### Dependence of the mean nearest-neighbour distance of NiO2 (P-3m1) on biaxial strain in the (0001) plane

The biaxial strain in the (0001) plane required for NiO2 (P-3m1) to have a mean nearest-neighbour distance of 1.8774 Å, within a tolerance of 0.0010 Å, is found through a series of PBE+D3(BJ) calculations in VASP. Calculations are available only at the settings -1.5, -0.75, 0, +0.75 and +1.5 %.

The first run, at 0 %, gives 1.8805 Å.
It is known that stretching a crystal usually moves its atoms apart. As the result so far is too high, the search moves to −1.5 %, where the value is 1.8693 Å.
A straight line through the last two runs reaches the target at about −0.42 %. The nearest available setting is −0.75 %, which gives 1.8748 Å.
The search ends without a setting that satisfies the tolerance. The results for −0.75 % and 0 %, adjacent among the available settings, bracket the target of 1.8774 Å without falling within the tolerance of it. The closest result is 1.8748 Å, obtained with −0.75 %. A straight line between the two results meets the target near −0.41 %.